The aim here is to find the strain along [001] under uniaxial stress that gives Sn (I4_1/amd) a Fermi velocity of 13.189 ×10⁵ m/s, within 0.010 ×10⁵ m/s. All runs use SCAN, in VASP. The calculations cover only the settings -1, -0.5, 0, +0.5 and +1 %.

Starting at 0 %, the value is 13.326 ×10⁵ m/s. The value is too high. The direction is not yet known. A second run at -1 % gives 13.444 ×10⁵ m/s. A straight line through the last two points crosses the target at about +1.16 %. The run at +1 %, the nearest setting, gives 13.189 ×10⁵ m/s. This is within the tolerance. The search ends here.